For Si3Ge (P2/m), we look for the biaxial strain in the (001) plane that gives a minimum optical phonon frequency of 88.5 cm⁻¹ within 0.5 cm⁻¹, using r2SCAN calculations in VASP 6.6.1. We restrict the calculations to the settings 0, +0.8, +1.6 and +2.4 %, since the setup admits no others.

The first run, at +0.8 %, gives 84.5 cm⁻¹. Too low. A single run gives no direction, so we add a run at 0 %, which yields 81.0 cm⁻¹.

From a linear estimate through the last two points, the target lies at about +1.71 %. At the nearest setting, +1.6 %, we find 87.0 cm⁻¹. The last step goes the right way but not far enough, so we continue to +2.4 %. It gives 89.5 cm⁻¹. The target of 88.5 cm⁻¹ lies between the results for the neighbouring settings +1.6 % and +2.4 %, but neither result falls within the tolerance. The closest is +2.4 % with 89.5 cm⁻¹. A straight line between the two results reaches the target at about +2.08 %.